Runs with AM05 in SIESTA are used to pin down the strain along [0001] under uniaxial stress at which the density of AgPt (WC type) equals 15.91 g/cm³, to within 0.01 g/cm³. Runs can only be done at 0, +0.75, +1.5 and +2.25 %. Nothing in between is available.

At 0 % the calculation returns 16.06 g/cm³. Current result too high. Physically, stretching a crystal usually lowers its density. That points towards +1.5 %, which returns 15.93 g/cm³. That step helped but fell short, and the next run goes on to +2.25 %. Result: 15.86 g/cm³. Neither +1.5 % nor +2.25 % is close enough, although 15.91 g/cm³ lies between their results and no setting exists in between. The nearer of the two is +1.5 %, at 15.93 g/cm³. A linear estimate gives roughly +1.71 % for the target.